# Finding the biaxial strain in the (0001) plane that gives WMoSeS3 (P3m1) a chosen mean nearest-neighbour distance

Using VASP 6.6.1 with rev-vdW-DF2, we search for the biaxial strain in the (0001) plane at which WMoSeS3 (P3m1) reaches a mean nearest-neighbour distance of 2.4355 Å, within 0.0010 Å. Calculations are available only at the following settings: -1, 0, +1 and +2 %.

We start at +2 % and obtain 2.4496 Å. The value so far is too high. Since stretching a crystal usually moves its atoms apart, the next setting should lie on the side this indicates, so we try 0 %. It gives 2.4354 Å. The result lies within the tolerance, so no further runs are needed. For exactly 2.4355 Å, interpolation between the runs gives about +0.01 %.